Here 11 films with (100) faces are checked one at a time for an ionisation energy of 7.579 eV, to within 0.100 eV, using HSE06@PBE in GPAW. The structures come from an earlier relaxation with PBEsol.

For reference, the table below gives the band gap of the candidates, taken from earlier calculations.

| candidate | crystal structure | film | band gap (eV) |
|---|---|---|---|
| In3AsP2(100) | I-4m2 | 4.2 Å | 2.288 |
| Si3Ge(100) | C2/m | 19.0 Å, H-capped | 1.352 |
| ZrSi3O8(100) | Cmmm | 9.1 Å | 3.915 |
| MgZnO2(100) | Pmn2_1 | 8.2 Å | 3.924 |
| PbCl2(100) | Pnma | 15.1 Å | 3.825 |
| Li2SnO3(100) | Cmc2_1 | 5.0 Å | 4.132 |
| AlIn2P3(100) | Imm2 | 8.1 Å | 2.104 |
| NaLiGa2Te4(100) | I-4 | 13.5 Å | 2.270 |
| Cd3Te2Se(100) | I-4m2 | 6.8 Å | 2.066 |
| ZnSiN2(100) | Pna2_1 | 7.9 Å | 3.457 |
| SiO2(100) | – | 10 Å, O at the surface | 6.575 |

In earlier results for films with (100) faces, the ionisation energy was mostly higher where the band gap was larger. This helps decide which candidate to try.

1. We start with PbCl2(100) and get 6.432 eV.
2. The value falls short, so we pick Li2SnO3(100), with a larger band gap of 4.132 eV. Its result is 7.509 eV.

Li2SnO3(100) meets the target with 7.509 eV, after two runs.